For TiCl2F2 (Cmmm) I look for the biaxial strain in the (010) plane that brings the density to 2.31 g/cm³, give or take 0.01 g/cm³, using r2SCAN+D3(BJ) in GPAW 26.7.0. I can only run the calculations at -1, -0.5, 0, +0.5 and +1 %.

Starting point: 0 %, giving 2.33 g/cm³. The last result is too high, and stretching a crystal usually lowers its density. I therefore chose +1 % as the next setting. Result: 2.29 g/cm³.

From a straight line through the last two runs the target should lie at about +0.50 %. At +0.5 %, the closest I can use, I get 2.31 g/cm³. This is close enough to 2.31 g/cm³, and the search ends.